**Screening crystals that contain hafnium for a target band gap**

This entry searches 13 crystals that contain hafnium for a band gap of 1.745 eV within 0.070 eV, calculating one candidate at a time by HSE06 in VASP 6.6.1. The structures used here had been relaxed beforehand with r2SCAN+D3(BJ), not with the method of the calculations themselves.

The table below gives the known mean atomic mass of all candidates.

```
candidate   structure  mean atomic mass (u)
ZrHf2TiS8        P2/m                    63
Hf2P3I3            Pm                   104
Hf2TeSeS2          Cm                   105
ZrHfS4           C2/m                    66
HfWSeS3          P3m1                    90
ZrHf2Se4S2         Cm                    92
Hf2SeS3         P-3m1                    89
HfPtS4           P2/m                    84
HfSn3S8         P-3m1                    66
HfSeS            P3m1                    97
ZrHfS4          P-3m1                    66
ZrHf3Se8         C2/m                   105
HfWSe4             Cm                   113
```

The choice is guided by a trend seen earlier for crystals that contain hafnium. Where the mean atomic mass is higher, the band gap is mostly smaller.

HfWSeS3 comes first and gives 0.000 eV. Too low. I therefore pick ZrHfS4 (C2/m), whose mean atomic mass is lower at 66 u, and obtain 1.728 eV. The search is complete after two runs, since this is the crystal sought.